Among 16 point defects in crystals that contain molybdenum, we look for one with a gap between filled and empty levels within 0.20 eV of 1.18 eV. Calculations with PBEsol in the unnamed code are run for one candidate at a time. Earlier calculations give the distance to the site's neighbours of each candidate, as listed in the table below.

```json
[
  {"candidate": "Sr3MoO6", "crystal structure": "P2_1/c", "defect": "Se-doped, cell of 40 atoms", "mean distance to neighbours (Å)": 2.63},
  {"candidate": "ZnMoO4", "crystal structure": "P2/c", "defect": "Ga-doped, cell of 24 atoms", "mean distance to neighbours (Å)": 2.01},
  {"candidate": "MgMoO4", "crystal structure": "C2/m", "defect": "W-doped, cell of 24 atoms", "mean distance to neighbours (Å)": 1.78},
  {"candidate": "WMoTe4", "crystal structure": "–", "defect": "Bi-doped, sheet, cell of 36 atoms", "mean distance to neighbours (Å)": 2.86},
  {"candidate": "WMoSe4", "crystal structure": "–", "defect": "Sb-doped, sheet, cell of 36 atoms", "mean distance to neighbours (Å)": 2.76},
  {"candidate": "SrMoO4", "crystal structure": "I4_1/a", "defect": "Ba-doped, cell of 48 atoms", "mean distance to neighbours (Å)": 2.67},
  {"candidate": "MoSiSn", "crystal structure": "P3_212", "defect": "16.7% Al", "mean distance to neighbours (Å)": 2.74},
  {"candidate": "MoO3", "crystal structure": "P2_1/c", "defect": "W-doped, cell of 32 atoms", "mean distance to neighbours (Å)": 1.93},
  {"candidate": "MoSi2", "crystal structure": "P6_222", "defect": "Sn-doped, cell of 27 atoms", "mean distance to neighbours (Å)": 2.74},
  {"candidate": "WMo2Si6", "crystal structure": "C222", "defect": "P-doped, cell of 36 atoms", "mean distance to neighbours (Å)": 2.61},
  {"candidate": "BaMoO4", "crystal structure": "I4_1/a", "defect": "W-doped, cell of 24 atoms", "mean distance to neighbours (Å)": 1.79},
  {"candidate": "MoPbO4", "crystal structure": "I4_1/a", "defect": "W-doped, cell of 24 atoms", "mean distance to neighbours (Å)": 1.79},
  {"candidate": "Ba3SrMo4O16", "crystal structure": "P1", "defect": "F-doped, cell of 48 atoms", "mean distance to neighbours (Å)": 2.04},
  {"candidate": "Sr2ZnMoO6", "crystal structure": "I4/m", "defect": "Ta-doped, cell of 40 atoms", "mean distance to neighbours (Å)": 1.98},
  {"candidate": "MoSeS", "crystal structure": "–", "defect": "P-doped, sheet, cell of 36 atoms", "mean distance to neighbours (Å)": 2.38},
  {"candidate": "MoBi6O12", "crystal structure": "R-3", "defect": "8.33% S", "mean distance to neighbours (Å)": 2.65}
]
```

The choice is guided by earlier results for point defects in crystals that contain molybdenum, in which a larger distance to the site's neighbours mostly comes with a smaller gap between filled and empty levels.

The search starts with W-doped MgMoO4, which gives 3.76 eV.

Since the value is too high, we choose P-doped MoSeS, whose distance to the site's neighbours is larger, at 2.38 Å. Its result is 0.21 eV.

Too low. A smaller distance to the site's neighbours should help, so the next candidate is F-doped Ba3SrMo4O16, with a distance to the site's neighbours of 2.04 Å. It gives 0.39 eV.

This is too low, so the next candidate should have a smaller distance to the site's neighbours: W-doped BaMoO4, with 1.79 Å. It gives 4.09 eV.

From a straight line through the two latest results, we expect the target near a distance to the site's neighbours of 1.99 Å. The nearest remaining candidate is Ta-doped Sr2ZnMoO6, with 1.98 Å, which gives 0.00 eV.

The linear estimate from the last two results is a distance to the site's neighbours of about 1.93 Å. Of the crystals left, W-doped MoO3, at 1.93 Å, is nearest, and it gives 1.31 eV.

The result for W-doped MoO3, 1.31 eV, lies within the allowed range around 1.18 eV. The search took six runs.